## Ta2AsP (P-6m2): locating a target surface energy as a function of thickness of a film with (11-20) faces

A target surface energy of 2.303 J/m² for Ta2AsP (P-6m2), within 0.007 J/m², is approached by varying the thickness of a film with (11-20) faces, with each run computed using PET-MAD-S 1.6 in UPET. Only the settings 5, 6.6, 8.3 and 10 Å were accessible to the calculations.

At 10 Å, a value of 2.336 J/m² is obtained. The value from the first run at an extreme setting was found to be too high, which left settings on one side only. 6.6 Å was taken next and gave 2.307 J/m². The tolerance is therefore satisfied, and the search was completed after two runs.